Searching crystals that contain bismuth for one with a wanted formation energy

To find, among 11 crystals that contain bismuth, the one with a formation energy of -0.6530 eV/atom, within 0.0700 eV/atom, I calculated the candidates one by one using PBEsol in VASP.

For each candidate, the volume per atom is known from earlier calculations. Here they are:

```
candidate,structure,volume per atom (Å³)
AlGa3Bi2SbP,Cm,27.7
Co2BiP,P-6m2,14.9
AlFeBi2O6,Fm-3m,10.6
Cd6BiAs3,R-3m,25.9
Al2Ga2Bi2S9,Pbam,22.8
ZnGeBi2O6,R3,12.2
WBi2O6,Aea2,13.8
TlBiO3,Pbcm,17.1
In2BiSb,P-4m2,36.3
AuBi,P4/mmm,23.0
Nb2Cd3Bi4,P-43m,30.6
```

Among crystals that contain bismuth, a larger volume per atom has mostly gone with a higher formation energy in earlier results, which helped decide which candidate to try. The first candidate was In2BiSb, with a formation energy of -0.0025 eV/atom. Since the result was above the target, I moved to Nb2Cd3Bi4, with a smaller volume per atom of 30.6 Å³, and got 0.5204 eV/atom. The rule of thumb failed for Nb2Cd3Bi4, whose result lay further from the target, so the volume per atom alone does not settle it. The search continued from that point. Being too high, the result pointed to a crystal with a smaller volume per atom. That was TlBiO3, at 17.1 Å³, with a result of -0.6593 eV/atom. That makes this crystal the one being looked for, and the search stops here.